# Finding the share of Te replaced by Se at which TiSn3Te4S4 (R3m) reaches a target volume per atom

Finding the share of Te replaced by Se at which the volume per atom of TiSn3Te4S4 (R3m) is 24.97 Å³, within 0.20 Å³, took several LDA calculations in CP2K, which I describe below. Runs are possible only at 0, 25, 50, 75 and 100 %, so that is the set of settings to choose from.

I started at 75 % and got 23.95 Å³. This was below the target, but with only one run I could not tell which direction to take, so I tried 50 % next and got 25.01 Å³. Since this lies within the tolerance, the search was complete after two runs. An interpolation between the runs puts exactly 24.97 Å³ at around 50.9 %.